Which of 11 crystals of space group Pm reaches an effective electron mass of 0.329 mₑ, within 0.030 mₑ? PBEsol calculations in VASP 6.6.1 test one candidate at a time.

Earlier calculations already provide the minimum direct gaps of the candidates, shown here:

```
candidate	minimum direct gap (eV)
MgZn7Se8	1.356
Cs4ZnHgCl8	3.114
Sc2In3B3N8	0.913
Zn3In2Si3N8	0.663
MgZn7S8	2.216
GaInB2N4	0.683
YScAl4N6	1.191
Al2Ga4SbP5	0.496
Al4SeS3	1.822
BaCaZrHfO6	3.638
Mg3Cd5O8	0.549
```

For crystals of space group Pm, earlier results suggest that the effective electron mass is mostly larger where the minimum direct gap is larger, so the choice follows the minimum direct gap.

The first candidate, GaInB2N4, gives 0.256 mₑ. Since the result falls short of the target, the next candidate is chosen with a larger minimum direct gap. This is Sc2In3B3N8, with a minimum direct gap of 0.913 eV, and its calculation yields 0.251 mₑ. The result for Sc2In3B3N8 moved away from the target, against the rule of thumb, so minimum direct gap is not all that counts. The search goes on. Since the result falls short of the target, the next candidate is chosen with a larger minimum direct gap. This is YScAl4N6, with a minimum direct gap of 1.191 eV, and its calculation yields 0.323 mₑ. This crystal is the one the search was looking for.